Which strain along [100] under uniaxial stress brings the uniaxial stress of Si2SnO6 (C2) to 1.226 GPa? We accept results within 0.100 GPa. Each run is done with the unnamed code at the PBEsol level. Only the settings -3, -1.5, +1.5 and +3 % are available for runs.

The search begins at +1.5 %, with a result of 0.601 GPa. So far the result is too low. From physics, more stretching needs more tensile stress. The next setting is chosen on the side this points to. +3 % gives 1.250 GPa. That is within the tolerance of the target. The search ends here. If exactly 1.226 GPa is needed, interpolation points to about +2.94 %.